Calculations with SevenNet-l3i5+D3(BJ) in SevenNet are used to find the biaxial strain in the (100) plane at which GaInSbP (Pmm2) has a strain normal to the plane of 1.7 %, to within 0.2 %. No settings other than -2.4, -1.2, +1.2 and +2.4 % were considered in the runs.

Starting at +2.4 %, a value of -1.8 % is obtained. The result is too low, and a crystal that is stretched in a plane usually gets thinner across it. The next setting is therefore -1.2 %, for which 1.0 % is obtained. Linear estimation from the last two results gives about -2.1 %. At -2.4 %, the nearest setting available, 2.1 % is obtained. The search ends without a match. Between the adjacent settings -2.4 % and -1.2 % the target of 1.7 % is crossed, but both results are outside the tolerance. The nearest is -2.4 % with 2.1 %, and interpolation suggests about -2.0 %.